# Target longitudinal speed of sound in crystals that contain titanium

This search looks for a longitudinal speed of sound of 6.4 km/s, within 0.1 km/s, among 16 crystals that contain titanium. Each candidate is calculated in turn, using PET-MAD-S 1.6 in UPET.

The table lists the mean atomic mass of each candidate. These values are already known.

| candidate | mean atomic mass (u) |
|---|---|
| TiTaAlRu (P4mm) | 89 |
| HfTiRu2O8 (P2/m) | 46 |
| TiMoN2 (R3m) | 43 |
| ZrTi2Ta2N5 (R3m) | 62 |
| TiNbC2 (P4/mmm) | 41 |
| Ti2WMoO8 (Cm) | 42 |
| Ti4Al3 (P6/mmm) | 39 |
| ZrTiC2 (I4_1/amd) | 41 |
| TiTa2NbC4 (C2/m) | 69 |
| ZrTiN2 (P4/mmm) | 42 |
| ZrTiSi2 (Pmn2_1) | 49 |
| TiTaN2 (P-6m2) | 64 |
| Ti3VSi4 (Pm) | 38 |
| TiWPC (R3m) | 69 |
| TiInN2 (P4/mmm) | 48 |
| Zr2TiSi2 (P4/mbm) | 57 |

In earlier results for crystals that contain titanium, the mean atomic mass and the longitudinal speed of sound mostly move in opposite directions. A higher mean atomic mass points to a lower longitudinal speed of sound. This guides the search.

Candidate 1 is TiInN2, with a result of 7.3 km/s. The result is above the target. Next is ZrTi2Ta2N5, whose mean atomic mass is higher, at 62 u. It gives 6.4 km/s. This crystal is the match. The search took two runs.